We want to know at which isotropic strain the band gap of SnO (P4/nmm) comes to 0.52 eV, allowing a deviation of 0.03 eV. Calculations with PBE+D3(BJ) in the unnamed plane-wave code give the answer. Calculations are available at 0, +0.6, +1.2, +1.8, +2.4 and +3 % and at no other settings.

At 0 %, the first run gives a value of 0.00 eV.

The first run was made at an extreme setting, and the result was below the target. This leaves settings on one side only. We therefore try +1.8 % next and obtain 0.41 eV.

The last two runs define a straight line, which crosses the target at about +2.28 %. At +2.4 %, the nearest available setting, the result is 0.53 eV.

With this result close enough to 0.52 eV, the search ends after three runs.